Adjustment of the strain normal to the plane of Si2Ge3SnN8 (Imm2) by variation of the biaxial strain in the (001) plane

The question is at which biaxial strain in the (001) plane the strain normal to the plane of Si2Ge3SnN8 (Imm2) reaches −1.97 %, within 0.20 %. It is answered by PBEsol calculations in GPAW. Runs may be carried out at -2, -1, +1 and +2 %, and at no other settings.

A starting run at −1 % yields 0.98 %. Because a crystal that is stretched in a plane usually gets thinner across it, a value that is too high indicates on which side the next setting should lie. The setting +1 % was taken and yielded −0.96 %. Linear estimation from the last two runs points to about +2.0 %, so +2 % is used as the nearest setting. This yields −1.90 %. Since the tolerance is satisfied, the search stops at this point, after three runs.

For reference, all runs are collected below in the order in which they were made.

| strain (%) | normal strain (%) |
|---|---|
| −1 | 0.98 |
| 1 | −0.96 |
| 2 | −1.90 |